This section locates, by PBE+U calculations in VASP, the biaxial strain in the (0001) plane for which the band gap of MnS (R-3m) equals 1.634 eV within 0.030 eV. The calculations start from structures previously relaxed with PBEsol. Calculations are available only at -3.6, -2.4, -1.2 and 0 %.

The calculation at -2.4 %, the starting point, gives 1.817 eV. This is above the target, and a single run does not show which way to move, so a second run is made at -3.6 %. It gives 1.629 eV. This result lies within the tolerance, which ends the search after two runs. By interpolating between the runs, we estimate that exactly 1.634 eV corresponds to about -3.57 %.